### Selecting a crystal by its maximum zone-centre phonon frequency without LO shift from among crystals that contain molybdenum

Which of the 11 crystals that contain molybdenum reaches a maximum zone-centre phonon frequency without LO shift of 755.14 cm⁻¹, within 10.00 cm⁻¹? The candidates are calculated in turn with PET-OMat-S+D3(BJ), using UPET.

The following table gives the known mean atomic mass of every candidate.

| candidate | structure | mean atomic mass (u) |
|---|---|---|
| V2WMoO10 | P-4 | 39 |
| Mo4Te2Se3S3 | P3m1 | 81 |
| CdMoSiO6 | P312 | 37 |
| WMoTe2Se2 | Pmn2_1 | 115 |
| MoTeS | R3m | 85 |
| W2Mo2Te3S5 | Cm | 92 |
| WMoSi4 | P2 | 65 |
| WMoS4 | P-6m2 | 68 |
| WMo3S8 | Imm2 | 61 |
| Mo4Te3SeS4 | Pm | 81 |
| WMoSe3S | P2_1/m | 91 |

Since earlier results for crystals that contain molybdenum show that a higher mean atomic mass mostly comes with a lower maximum zone-centre phonon frequency without LO shift, the candidates are chosen with this in mind.

Starting with Mo4Te2Se3S3, the maximum zone-centre phonon frequency without LO shift is found to be 442.97 cm⁻¹. This is too low, so a crystal with a lower mean atomic mass is chosen next: CdMoSiO6, with a mean atomic mass of 37 u. It gives 760.85 cm⁻¹. Since this is within the tolerance, this crystal is the one that was looked for.